**Selecting among crystals of space group P-62m that contain antimony by formation energy**

Goal: a formation energy of −0.485 eV/atom, within 0.020 eV/atom, among 8 crystals of space group P-62m that contain antimony. Candidates are run singly with PBEsol in Quantum ESPRESSO. The volume per atom of each candidate is known from earlier calculations and is listed below.

| candidate | volume per atom (Å³) |
|---|---|
| Mn2NiPdSb2 | 16.61 |
| Hf6FeSb2 | 19.94 |
| Zr6AlCoSb | 20.05 |
| Sc6FeSb2 | 21.04 |
| Mn2NiPtSb2 | 16.75 |
| Mn2NiAuSb2 | 17.83 |
| V3Sb2Se3 | 19.44 |
| Zr6InCoSb | 20.64 |

Earlier results for crystals of space group P-62m that contain antimony show that those with a larger volume per atom mostly have a lower formation energy. This guides the choice of the next candidate. The search starts with Mn2NiPtSb2: formation energy is 0.026 eV/atom. To bring the value down, Hf6FeSb2 (volume per atom 19.94 Å³, so larger) is tried: −0.492 eV/atom. With this result inside the tolerance, this crystal is the answer. The search ends.